### Finding a crystal with a chosen mean nearest-neighbour distance among crystals that contain indium

The task is to find a crystal among 12 crystals that contain indium whose mean nearest-neighbour distance is 2.491 Å. A deviation of 0.030 Å is allowed. We calculate one candidate after another with PET-OMAD-S in UPET 0.3.1.

The mean atomic mass is already known for each candidate. The table lists it.

```
candidate           mean atomic mass (u)
AlGa2In3P6 (C222)                     58
GaInSbAs (Pmm2)                       95
AlGa2In2As3P2 (Cm)                    68
AlGaIn2O6 (P-6m2)                     42
ZrHfIn2 (Pmc2_1)                     125
In5Sb2P3 (R3m)                        91
InAlN2 (I-42d)                        42
InCu (P4/mmm)                         89
InCu3 (P-3m1)                         76
GaIn3N4 (P3m1)                        59
TaVIn2O8 (Amm2)                       49
AlInHgSe4 (I-4)                       94
```

Among crystals that contain indium, a higher mean atomic mass mostly goes with a larger mean nearest-neighbour distance. This is known from earlier results. It guides the choice of candidates.

We start with TaVIn2O8. The result is 1.830 Å. The result is below the target. The next candidate should have a higher mean atomic mass. We take AlInHgSe4, whose mean atomic mass is 94 u. It gives 2.472 Å. This is the crystal we were looking for. The search stops here.